I searched for the biaxial strain in the (001) plane that gives InBSb2 (P-4m2) an in-plane stress of 1.3 GPa, accepting a deviation of 0.2 GPa. All runs used PBE with CP2K. Calculations can only be run at the following settings: -2, -1, +1 and +2 %.

At -1 %, the calculation gives -0.9 GPa. At this point the result is too low. It is known that more stretching needs more tensile stress, so the search moves to +1 %. This gives 0.8 GPa. A straight line through the last two runs reaches the target at about +1.6 %. The nearest available setting is +2 %, which gave 1.6 GPa. The target of 1.3 GPa falls between the results obtained at the neighbouring settings +1 % and +2 %. Neither is within the tolerance, so no setting is found. The closest result is the one for +2 %, namely 1.6 GPa. A linear estimate between the two points gives about +1.6 %.

All of the runs discussed so far are collected in the following table, in the sequence in which they were performed.

| strain (%) | in-plane stress (GPa) |
|---|---|
| -1 | -0.9 |
| 1 | 0.8 |
| 2 | 1.6 |